At which pressure does the lattice parameter c of W2MoSi6 (C222) come to 6.479 Å, within 0.004 Å? We answer this with calculations using LDA in GPAW 26.7.0. We restrict the calculations to the settings 0, 2.5, 5 and 10 GPa, since the setup admits no others.

The first run, at 0 GPa, gives 6.555 Å. So far the value is too high. We know that pressure usually shortens the lattice parameters. The next run therefore uses 2.5 GPa and returns 6.535 Å.

The last two runs define a line that meets the target at roughly 9.5 GPa. We take the nearest setting, 10 GPa, and get 6.480 Å. The target is met at 10 GPa, with 6.480 Å. In total we use three runs.